The target is an elastic constant C33 of 1179.40 GPa for BN (wurtzite), within 6.00 GPa. The corresponding pressure is located by a sequence of PBEsol calculations in VASP. Only the settings 0, 4, 8 and 16 GPa are accessible to the calculations.

The search begins at 0 GPa, where the value is 1051.96 GPa. The search began at an extreme of the available settings. The value obtained there was too low, which leaves only settings on one side. Of these, 8 GPa is taken next and gives 1115.45 GPa.

The straight line through the two most recent results meets the target at roughly 16.1 GPa. At 16 GPa, the nearest setting that can be used, the calculation gives 1175.84 GPa. With this result inside the tolerance, the search ends.